**Search for a target formation energy among crystals of space group I-4**

Which of 11 crystals of space group I-4 has a formation energy of −0.134 eV/atom, to within 0.020 eV/atom? The formation energy is obtained candidate by candidate from PBE+D3(BJ) calculations in CP2K 2026.2. From earlier calculations, the candidates have the following values of mean nearest-neighbour distance.

| candidate | mean nearest-neighbour distance (Å) |
|---|---|
| AlGaIn2Sb4 | 2.712 |
| GeSnSe4 | 2.425 |
| In4SbAs2P | 2.636 |
| Li2CdSiSe4 | 2.395 |
| InTlTe5 | 2.890 |
| MgCdGe2As4 | 2.499 |
| ZnAg2GeS4 | 2.330 |
| GaCu2BSe4 | 2.212 |
| Li2GePbTe4 | 2.719 |
| Ag2HgGeS4 | 2.362 |
| MgAg2GeS4 | 2.343 |

Earlier calculations on crystals of space group I-4 indicate that mean nearest-neighbour distance and formation energy mostly rise together: a larger mean nearest-neighbour distance usually accompanies a higher formation energy. The candidates are chosen accordingly.

GeSnSe4 is taken first and gives −0.230 eV/atom.

Since the result is too low, MgCdGe2As4 is chosen next for its larger mean nearest-neighbour distance (2.499 Å). Its calculation yields −0.126 eV/atom.

This crystal thus meets the target of −0.134 eV/atom within the tolerance and ends the search after two runs.